This memo records a search for the share of In replaced by Ga at which InN (wurtzite) has a transverse speed of sound of 3.299 km/s, within 0.070 km/s, using PET-OMAD-S in UPET 0.3.1. The accessible settings are limited to 0, 25, 50, 75 and 100 %.

Run 1 at 100 %: 4.096 km/s.

Result of the first run, made at an extreme setting: too high. This leaves settings on one side only. 75 % is run next and gives 3.565 km/s.

Continuing in the same direction, the run at 25 % gives 2.931 km/s.

From a straight line through the two latest results, the target falls at roughly 54 %. The closest available setting is 50 %. It yields 3.270 km/s.

The result meets the target of 3.299 km/s within tolerance. The search ends after four runs.